Which of 12 crystals of space group C2/m has a band gap of 7.38 eV, within 0.20 eV? To answer this, the band gap is computed for each candidate in turn, with G0W0@PBE in VASP 6.6.1. Structural relaxation preceded these calculations and was performed with PBEsol.

Known values of the mean atomic mass for all candidates are given in the table.

```json
[
  {"candidate": "Si3SnO8", "mean atomic mass (u)": 28},
  {"candidate": "Sc2Si2O7", "mean atomic mass (u)": 23},
  {"candidate": "AlGaCu2O4", "mean atomic mass (u)": 36},
  {"candidate": "In2Ge2O7", "mean atomic mass (u)": 44},
  {"candidate": "V2Zn2O7", "mean atomic mass (u)": 31},
  {"candidate": "NbAlO4", "mean atomic mass (u)": 31},
  {"candidate": "Ba2LaTaO6", "mean atomic mass (u)": 69},
  {"candidate": "Li5TaO5", "mean atomic mass (u)": 27},
  {"candidate": "TaAlO4", "mean atomic mass (u)": 45},
  {"candidate": "SiGe3", "mean atomic mass (u)": 61},
  {"candidate": "Al2O3", "mean atomic mass (u)": 20},
  {"candidate": "BaSn2PbS4", "mean atomic mass (u)": 89}
]
```

The choice was guided by a trend found in earlier results for crystals of space group C2/m: where the mean atomic mass is higher, the band gap is mostly smaller. The search begins with TaAlO4, which gives 6.22 eV. To raise the result, a candidate with a lower mean atomic mass is selected: AlGaCu2O4 (36 u), giving 2.58 eV. Contrary to the rule of thumb, AlGaCu2O4 gives a value further from the target. The mean atomic mass is therefore not the sole factor, and the search goes on. Since the result is too low, Al2O3 is chosen next for its lower mean atomic mass of 20 u. Its calculated value is 7.23 eV. As the result lies within the tolerance, the search ended with this crystal.